Looking through crystals of space group P-4m2 for a given minimum direct gap

The question is which of 12 crystals of space group P-4m2 reaches a minimum direct gap of 0.814 eV within 0.070 eV. Each candidate gets its own revPBE calculation in Elk. Before these calculations I relaxed the structures with PBEsol. The mean atomic mass is already known for every candidate and is listed below.

| candidate | mean atomic mass (u) |
|---|---|
| Al2AsP | 39.96 |
| AlGa2InAs4 | 72.62 |
| GaAlP2 | 39.66 |
| ZrHfO4 | 55.62 |
| AlGa3As2P2 | 55.99 |
| NbInO4 | 45.29 |
| YNbO4 | 40.97 |
| InAlSb2 | 96.33 |
| LuNbO4 | 55.31 |
| ScNbO4 | 33.64 |
| AlGa2InP4 | 50.64 |
| Al2SbAs | 62.66 |

For crystals of space group P-4m2, earlier results suggest that the minimum direct gap is mostly smaller when the mean atomic mass is higher. I pick the next candidate with this in mind.

The first run, on AlGa2InP4, gives 1.527 eV. Too high, so I move to a higher mean atomic mass and pick AlGa3As2P2 (55.99 u). The result is 1.305 eV. Going by a straight line through the last two results, the target lies near a mean atomic mass of 67.82 u. The closest remaining candidate is AlGa2InAs4, at 72.62 u, which gives 0.533 eV. The last two results define a straight line that reaches the target at a mean atomic mass of about 66.57 u. Of the candidates not yet calculated, Al2SbAs (62.66 u) is closest, and its result is 0.796 eV. That matches the target of 0.814 eV, so the search ends here after four runs.